**Identification of a crystal with a target mean nearest-neighbour distance among crystals that contain aluminium**

The aim was to find which of 12 crystals that contain aluminium has a mean nearest-neighbour distance of 2.178 Å to within 0.030 Å. Candidates were calculated one after another with the unnamed code at the PBEsol level. For each candidate, the mean atomic mass is already known and is given in the table below.

```
candidate              mean atomic mass (u)
Al2GaInP4 (R3m)                       45.30
TiAl3Ni2 (P4/mmm)                     41.03
TaAlMoC (P6_3mc)                      78.97
Ti2Al2Cu2PtIr (P-4m2)                 83.01
Al6Ag2AsP3Te4 (Fmm2)                  65.99
Al3AsPN (P3m1)                        33.47
Zr3Al3C5 (P6_3/mmc)                   37.70
Al4Ni3Ag (Im-3m)                      48.98
LuZr2AlO7 (Imma)                      45.13
YAl4N5 (C2/m)                         26.69
ScAl2BiO6 (P2_1/c)                    40.39
ScAl3O6 (Cm)                          22.19
```

The choice of the next candidate was based on earlier results for crystals that contain aluminium, according to which a higher mean atomic mass is mostly accompanied by a larger mean nearest-neighbour distance.

For Al2GaInP4, the first candidate, the mean nearest-neighbour distance was calculated as 2.379 Å.

This result is too high, so a crystal with a lower mean atomic mass was chosen next: Al3AsPN, whose mean atomic mass is 33.47 u. It gave 2.158 Å.

This crystal matches the target of 2.178 Å within the tolerance and was accordingly taken as the result of the search.